I looked for a crystal among 15 crystals that contain iron with a density of states near the Fermi level of 0.45 states/eV per atom, give or take 0.02 states/eV per atom. Each candidate was calculated in turn with r2SCAN+rVV10 in VASP 6.6.1. Structure relaxation was done earlier with PBEsol, and I kept those structures here.

For each candidate the mean atomic mass is already known and given here.

\begin{tabular}{lr}
\hline
candidate & mean atomic mass (u) \\
\hline
GaIn2FeTe6 (P-6m2) & 112.1 \\
LaLuFe4 (F-43m) & 89.5 \\
AlFeCu3Pd3 (P-4m2) & 74.1 \\
MnFeCo2Ni4 (P-4m2) & 57.9 \\
FePd3 (Cu3Au type) & 93.8 \\
La2AlFeO6 (P4/mmm) & 45.7 \\
FeNiB2 (Imma) & 34.0 \\
MnFePdPt (P4mm) & 103.1 \\
Fe2Co2Ni3Pd (Pmm2) & 64.0 \\
FeO (rock salt) & 35.9 \\
FeRuBi2O6 (R3) & 67.1 \\
Fe5Co3 (Im-3m) & 57.0 \\
Fe4Co (Fmmm) & 56.5 \\
FePt (P4/mmm) & 125.5 \\
AlFe2B2 (Cmmm) & 32.1 \\
\hline
\end{tabular}

The choice follows a trend seen earlier among crystals that contain iron, where a higher mean atomic mass mostly goes with a higher density of states near the Fermi level. I began with AlFe2B2 and got 0.17 states/eV per atom. Since the result is below the target, I picked AlFeCu3Pd3, with a higher mean atomic mass of 74.1 u. Its result is 0.52 states/eV per atom. By a straight line through the two latest results, the target lies near a mean atomic mass of 65.7 u. So next is FeRuBi2O6, at 67.1 u: 0.59 states/eV per atom. FeRuBi2O6 did not follow the rule of thumb and moved away from the target, so mean atomic mass alone does not decide it. The search goes on. To bring the value down I chose La2AlFeO6, with a lower mean atomic mass (45.7 u). It gives 0.24 states/eV per atom. From a linear estimate over the last two runs, the mean atomic mass should be about 58.5 u. The closest remaining candidate is MnFeCo2Ni4 at 57.9 u, which gives 0.66 states/eV per atom. Drawing a straight line through the last two results points to a mean atomic mass near 51.8 u. I ran Fe4Co, with 56.5 u, and got 0.44 states/eV per atom. That is close enough to 0.45 states/eV per atom, so the search ends with this crystal.